**Search over biaxial strain in the (001) plane for a wanted density of Cs2ZrI6 (Fm-3m)**

This workflow looks for the biaxial strain in the (001) plane that brings the density of Cs2ZrI6 (Fm-3m) to 4.87 g/cm³, allowing a deviation of 0.01 g/cm³, and answers the question with PBEsol calculations in VASP 6.6.1. The available settings are -1.6, -0.8, 0, +0.8 and +1.6 %, and runs at any other setting are not possible.

A first calculation at 0 % yields 4.83 g/cm³.

The latest result is too low. The next setting is taken from the side indicated by the fact that stretching a crystal usually lowers its density, so the search proceeds to −0.8 %, where the value is 4.87 g/cm³. This result lies within the tolerance around the target of 4.87 g/cm³, so the search stops here after two runs.